The question is which of 15 crystals of two elements has a density of 5.32 g/cm³, within 0.20 g/cm³. The density is calculated one candidate at a time with vdW-DF-C09 in SIESTA 5.4.2.

Each candidate's mean atomic mass is already known. The table below shows these values.

| candidate | mean atomic mass (u) |
|---|---|
| GaBi (zinc blende) | 139.35 |
| Ga2Se3 (R-3m) | 75.27 |
| MoP (WC type) | 63.46 |
| AlIr (CsCl type) | 109.60 |
| NbTe2 (CdI2 type) | 116.04 |
| TaS4 (P4/mcc) | 61.84 |
| GaCl (R-3m) | 52.59 |
| Ti2Ni (antifluorite) | 51.48 |
| Li2Se (antifluorite) | 30.95 |
| InSn4 (Ccce) | 117.93 |
| Zn7Ag (P-6m2) | 70.69 |
| LaAg2 (cubic Laves) | 118.22 |
| Al2Se3 (P-3m1) | 58.18 |
| Fe2Ni (antifluorite) | 56.79 |
| CdP2 (Pna2_1) | 58.12 |

The choice of candidates follows a trend seen in earlier results for crystals of two elements. In these, a higher mean atomic mass usually comes with a higher density.

Candidate one is Fe2Ni. Its calculated density is 7.18 g/cm³.

The result exceeds the target. So we choose Li2Se, whose mean atomic mass is lower at 30.95 u. Its result is 2.85 g/cm³.

From a linear estimate through the last two points, the target lies at a mean atomic mass of about 45.69 u. Ti2Ni, at 51.48 u, comes closest and returns 5.35 g/cm³.

This is the crystal that was looked for. No further candidates need to be checked.